### Tuning the minimum direct gap of Li2TaNbS6 (R3) through the biaxial strain in the (0001) plane

For Li2TaNbS6 (R3), we look for the biaxial strain in the (0001) plane that brings the minimum direct gap to 0.927 eV, allowing a tolerance of 0.007 eV. Each run is a PBE calculation in GPAW 26.7.0. Only the following settings can be computed: -2, -1, 0, +1 and +2 %.

We start with 0 % and obtain 0.887 eV. Since the result is too low and one run does not show which way to move, a second run follows at -1 %. It yields 0.850 eV. A straight line through the last two runs reaches the target at about +1.1 %. The nearest setting available is +1 %, which gives 0.923 eV. The run at +1 % gives 0.923 eV, close enough to 0.927 eV, and the search ends after three runs.